Among 11 crystals of space group I-42d, we look for a shear modulus of 52.27 GPa with a tolerance of 3.00 GPa. The shear modulus of each candidate is calculated with PBEsol in VASP, one at a time.

From earlier calculations, the volume per atom of every candidate is already known:

```
candidate  volume per atom (Å³)
BeSnAs2                   21.97
CdSnSb2                   34.28
CuBS2                     13.78
CuBSe2                    16.61
AlCuS2                    18.07
GaAlAs2                   22.83
Al2CO                     11.22
Mg2ZrO4                   13.53
LiPN2                      9.30
AgBO2                      9.14
Hg2TeS                    29.72
```

The choice is guided by earlier results for crystals of space group I-42d. In these, the crystals with a larger volume per atom mostly have a lower shear modulus.

First, AgBO2 is calculated. The result is a shear modulus of 83.82 GPa. This is too high, so the next candidate should have a larger volume per atom. We take AlCuS2, whose volume per atom is 18.07 Å³. It gives 35.92 GPa. From the last two results, a straight line points to a volume per atom near 15.02 Å³. CuBS2 is nearest among those left, with 13.78 Å³, and gives 67.34 GPa. Linear estimate from the last two results: volume per atom about 15.84 Å³. The nearest remaining candidate, CuBSe2 at 16.61 Å³, gives 52.43 GPa. No further crystals need to be checked, because this result is within the tolerance. This crystal is the one that was looked for.